At which strain along [001] under uniaxial stress does the volume per atom of PdPb2 (I4/mcm) attain 25.35 Å³, within a tolerance of 0.03 Å³? This question is addressed by PBE calculations in CP2K. Runs could be performed exclusively at -3, 0, +1.5 and +3 %, and no intermediate settings were considered.

We begin at 0 %, which gives 25.07 Å³. The value obtained so far is too low. Since stretching a crystal usually gives it more volume, the next run used +1.5 %, which gave 25.21 Å³. The straight line through the preceding two runs meets the target at roughly +3.0 %. At the nearest available setting, +3 %, the result is 25.34 Å³. This value lies within the tolerance, and the search therefore ends after three runs.